The density of AlBAsN (P-6m2) as a function of pressure

At which pressure does AlBAsN (P-6m2) reach a density of 3.96 g/cm³, within 0.02 g/cm³? We answer this with LDA calculations in GPAW 26.7.0. The available settings are 0, 1.5, 3 and 4.5 GPa, and runs are limited to these.

First, at 3 GPa: 3.84 g/cm³. So far the result is too low. Given that pressure raises the density, 4.5 GPa is the natural next step, and it gives 3.95 g/cm³. Since this falls within the tolerance, no further run is needed.